# Matching a target volume per atom within a set of crystals of 5 elements

The search covers 10 crystals of 5 elements. Target: a volume per atom of 27.7 Å³, within 0.6 Å³. Each run is one r2SCAN calculation in VASP for one candidate. The table below gives the mean atomic mass of all candidates. These values are known beforehand.

| candidate | mean atomic mass (u) |
|---|---|
| Cd3Pb9Te6SeS5 (Cm) | 133.62 |
| Ga3B2SbAs3N3 (P31m) | 51.61 |
| BaNaSnBiO6 (F-43m) | 58.40 |
| Mg2Zn3CdTe2Se4 (Cm) | 77.35 |
| AlIn3Cu2Au2Te8 (C2) | 119.58 |
| Ba2Sr2Zr3HfO12 (P-1) | 54.70 |
| Li2AlGaTeSe3 (P1) | 59.39 |
| AlGa2InSb3As (Cm) | 90.18 |
| ZnGa2In2CdO8 (Pm) | 48.20 |
| In2CdSnAs3P (Cm) | 89.56 |

Earlier results for crystals of 5 elements give a useful rule. A higher mean atomic mass mostly comes with a larger volume per atom. So the mean atomic mass guides the choice.

1. We calculate ZnGa2In2CdO8 first. It gives 12.3 Å³.
2. The result is below the target. Next: a crystal with a higher mean atomic mass, namely AlGa2InSb3As (90.18 u). Result: 28.9 Å³.
3. A straight line through the last two results reaches the target at a mean atomic mass near 87.15 u. The closest candidate still left is In2CdSnAs3P (89.56 u), which gives 27.7 Å³.

The result is within the tolerance of the target. We have found the crystal.